**Cs2SiF6 (Fm-3m): mean nearest-neighbour distance as controlled by pressure**

Target: a mean nearest-neighbour distance of 2.006 Å ± 0.004 Å for Cs2SiF6 (Fm-3m). The setting varied is pressure, and each run is a PBEsol calculation in Quantum ESPRESSO. The available settings are limited to 0, 2.5, 5 and 10 GPa.

At 0 GPa, the starting point, the result is 2.033 Å. It is known that pressure usually brings the atoms closer together. As the value at this point was too high, 2.5 GPa was chosen next and returned 2.005 Å. This meets the target within the tolerance, and the search finished after two runs.